At which pressure does the maximum zone-centre phonon frequency without LO shift of HgCdSe2 (P3m1) reach 174.9 cm⁻¹, within 1.0 cm⁻¹? Calculations with PBE in VASP answer this. Only the values 0, 1, 2, 3 and 4 GPa can be sampled in the calculations.

We start at 0 GPa. The result is 168.7 cm⁻¹. Run one used the outermost setting, and the value came out too low. The remaining settings are all on one side. The search moved to 1 GPa. This run gave 175.2 cm⁻¹. This value is close enough to the target. The search is complete after two runs. Between the runs, an interpolation puts the exact value of 174.9 cm⁻¹ at about 0.95 GPa.